### Pressure as a handle on the minimum direct gap of HgCdSe2 (P-4m2)

For HgCdSe2 (P-4m2), the task is to tune the pressure until the minimum direct gap is 1.058 eV to within 0.007 eV. The calculations were done with B3LYP in VASP. Structural relaxation was done separately, with LDA, before any of these values were calculated. Runs are limited to 0, 1, 2, 3 and 4 GPa, and no other settings are available.

At 0 GPa, the first calculation comes out at 1.018 eV. Since the first run used an extreme setting and its value was too low, the search can only move one way from there. The next run, with 1 GPa, gave 1.056 eV. That's within the tolerance, so the search is done.